Using PBEsol in GPAW, the electron affinity was computed candidate by candidate to find, among 10 films with (001) faces, one at 4.18 eV within 0.10 eV. Values of the band gap from earlier calculations were available for all candidates and are given below.

```
candidate      crystal structure                     film  band gap (eV)
Al2SiO5(001)                Cmcm                    9.1 Å            5.1
Bi2O3(001)               P-42_1c                   11.1 Å            1.8
NbInO4(001)                 P2/c                   10.3 Å            2.7
Rb2CaH4(001)              I4/mmm                   21.9 Å            3.0
TaInO4(001)                 P2/c                    5.2 Å            2.8
MgZnS2(001)                    –  10 Å, Zn at the surface            0.4
AgCl(001)              rock salt                   16.3 Å            0.8
Mg3Zn2O5(001)               Immm                   22.5 Å            1.4
CsSrBr3(001)                Pnma                    8.1 Å            4.2
TiO2(001)                 P2_1/c                    9.9 Å            2.8
```

Among films with (001) faces, a larger band gap had mostly gone with a smaller electron affinity in earlier results, and this was used to select the next candidate. We began with Al2SiO5(001), which gave 2.91 eV. To raise the result, we selected CsSrBr3(001), whose band gap of 4.2 eV was smaller, and obtained 2.21 eV. The result for CsSrBr3(001) moved away from the target, contrary to the rule of thumb, so the band gap did not determine the outcome alone. The search continued. As the result was too low, Bi2O3(001) followed, with a smaller band gap of 1.8 eV. It gave 4.81 eV. The last two results, joined by a straight line, pointed to a band gap of about 2.4 eV. Among those left, NbInO4(001) was closest at 2.7 eV, and it gave 4.09 eV. This value fell within the tolerance, so the crystal was accepted and the search was concluded.